**Screening indium-doped crystals by change in volume per atom**

The question is which of 11 indium-doped crystals reaches a change in volume per atom of 4.434 %, within 0.100 %. I compute the candidates one by one with PBEsol in VASP 6.6.1. Earlier calculations provide the distance to the site's neighbours for each candidate, as follows.

```
candidate    crystal structure                                                                defect  mean distance to neighbours (Å)
ZnSiO3                     R3m                                            In-doped, cell of 35 atoms                             2.17
CdPbSe2                   R-3m                                            In-doped, cell of 28 atoms                             2.95
MgCdS2                    R-3m                                            In-doped, cell of 28 atoms                             2.69
MgBi                   WC type    In-doped, +1% biaxial strain in the (0001) plane, cell of 36 atoms                             3.06
MgScB4                    Pmmm                                            In-doped, cell of 24 atoms                             2.55
Al2Ga4As3N3               P3m1                                            In-doped, cell of 36 atoms                             2.29
TiO2                  P4_2/mnm   In-doped, +1.2% biaxial strain in the (001) plane, cell of 24 atoms                             2.13
CaHgSO                  P6_3mc  In-doped, +1.6% biaxial strain in the (0001) plane, cell of 32 atoms                             2.21
CdAuSn2                  P-3m1                                            In-doped, cell of 36 atoms                             3.04
Y2Si2O7                   C2/m                                            In-doped, cell of 33 atoms                             2.01
Zn6SeS5                   P3m1                                            In-doped, cell of 36 atoms                             2.63
```

My choice was guided by earlier results for indium-doped crystals. In these, a larger distance to the site's neighbours mostly comes with a smaller change in volume per atom.

1. In-doped TiO2 comes first, and its change in volume per atom is 2.091 %.
2. The last result falls short, so I turn to In-doped Y2Si2O7, whose distance to the site's neighbours of 2.01 Å is smaller. This gives 4.388 %.

With this result, the search is complete. This is the crystal I was after.